Finding the biaxial strain in the (001) plane at which W2MoSi3Ge3 (I4mm) reaches a target density

For W2MoSi3Ge3 (I4mm), the biaxial strain in the (001) plane is sought at which the density comes to 10.14 g/cm³, with a tolerance of 0.03 g/cm³. Each run is a PET-MAD-S 1.6 calculation in UPET. Calculations are available only at -2, -1, 0, +1 and +2 %.

At -2 %, the starting point, the value is 10.29 g/cm³. It is known that stretching a crystal usually lowers its density. Given a result that is too high, the search continued with 0 %, which gave 9.97 g/cm³. A straight line through the previous two results crosses the target at about -1.1 %. Taking the nearest available setting, -1 %, yields 10.13 g/cm³. This satisfies the tolerance around the target 10.14 g/cm³, and the search concludes after three runs.